## Ionisation energy among films that contain rubidium

We seek, among 8 films that contain rubidium, a crystal whose ionisation energy is 6.0 eV to within 0.2 eV. Each candidate is calculated in turn using HSE06@PBE in GPAW 26.7.0. The crystal structures were relaxed beforehand with LDA. Values of band gap for the candidates, known from earlier calculations, are given in the table.

| candidate | crystal structure | film | band gap (eV) |
|---|---|---|---|
| RbBr(110) | CsCl type | 11.2 Å | 4.9 |
| RbGaHF3(100) | – | 7 Å, H at the surface | 7.7 |
| RbGaBrF3(100) | – | 7 Å, Br at the surface | 5.5 |
| RbLiO(11-20) | P6_3/mmc | 5.1 Å | 2.6 |
| RbF(001) | rock salt | 16.4 Å | 6.8 |
| RbKNa2H4(110) | – | 10 Å, Rb at the surface | 3.2 |
| RbGaF4(100) | I-4m2 | 3.7 Å | 6.8 |
| RbGaClF3(100) | – | 7 Å, Cl at the surface | 6.8 |

The choice is guided by a trend seen in earlier results for films that contain rubidium: a larger band gap mostly comes with a higher ionisation energy.

Start with RbKNa2H4(110). The result is 3.8 eV. The result is below target, so a larger band gap is called for. RbBr(110) has 4.9 eV and comes out at 6.0 eV. This is the required crystal. The search took two runs.